Which of 14 silver-doped crystals has a substitution energy of 3.36 eV within 0.20 eV? Candidates calculated in turn with PBEsol using VASP. Candidates with their distance to the site's neighbours, as calculated before:

```
candidate  crystal structure                                                               defect  mean distance to neighbours (Å)
CaIn2O4               spinel                                           Ag-doped, cell of 28 atoms                           2.2114
YZnGaO4                  R3m                                           Ag-doped, cell of 28 atoms                           2.1997
Au2PdSn3                R-3c                                           Ag-doped, cell of 24 atoms                           2.8504
Li                       hcp                                           Ag-doped, cell of 72 atoms                           2.9046
In                       fcc                                           Ag-doped, cell of 27 atoms                           3.2248
Ir                       fcc                                           Ag-doped, cell of 27 atoms                           2.7473
Li7Mg                  P-6m2                                           Ag-doped, cell of 48 atoms                           2.9117
MgZnO2                  P3m1   Ag-doped, +3% biaxial strain in the (0001) plane, cell of 36 atoms                           2.1981
Ga2CdGeN4                I-4  Ag-doped, +1.5% biaxial strain in the (001) plane, cell of 32 atoms                           2.2189
RbCdF3      cubic perovskite                                           Ag-doped, cell of 35 atoms                           2.2086
Au                       fcc                                           Ag-doped, cell of 27 atoms                           2.8767
BaLaCuBO5               P4bm                                           Ag-doped, cell of 36 atoms                           2.0812
AlCuIr                  Pmmm                                           Ag-doped, cell of 24 atoms                           2.8203
PtRu                    R-3m   Ag-doped, +1% biaxial strain in the (0001) plane, cell of 32 atoms                           2.7875
```

For silver-doped crystals, earlier results give a trend: where the distance to the site's neighbours is larger, the substitution energy is mostly lower. The choice of candidates follows this. First candidate: Ag-doped MgZnO2. Substitution energy: 3.73 eV. Too high, so the search moves to a larger distance to the site's neighbours. Ag-doped Ga2CdGeN4, with 2.2189 Å, gives 2.08 eV. Below target, so smaller distance to the site's neighbours next: Ag-doped YZnGaO4, distance to the site's neighbours 2.1997 Å, gives 3.36 eV. This is the crystal sought. Search closed.